Here is our question. Which of 8 crystals that contain chlorine has a Debye temperature of 197.33 K, within 3.00 K? We calculate the Debye temperature for one candidate at a time, using vdW-DF-cx in SIESTA 5.4.2.

Before starting, look at the mean atomic mass. The table gives it for all candidates.

```
candidate                   mean atomic mass (u)
KHgCl3 (cubic perovskite)                     69
LiNbCl6 (R-3)                                 39
K5ICl4 (R-3m)                                 46
LaYCl6 (P-6)                                  55
Cs3BrCl2 (Immm)                               92
CsSnCl3 (cubic perovskite)                    72
Cs3RbCl4 (Im-3m)                              78
CsRb3Cl4 (Im-3m)                              66
```

Here is a useful pattern from earlier results. Among crystals that contain chlorine, the Debye temperature is mostly lower when the mean atomic mass is higher. This guides the search.

The first candidate is Cs3RbCl4. Its Debye temperature comes out as 191.07 K. This falls short of the target. Next we look for a lower mean atomic mass. We take CsSnCl3, whose mean atomic mass is 72 u. It yields 186.36 K. The result for CsSnCl3 is a surprise. It lies further from the target, although the mean atomic mass suggested otherwise. The mean atomic mass is not the only factor. The search continues. To raise the result, the next crystal has a lower mean atomic mass: KHgCl3, at 69 u. Its calculation gives 198.63 K. This crystal is the one we wanted. The search ends after three runs.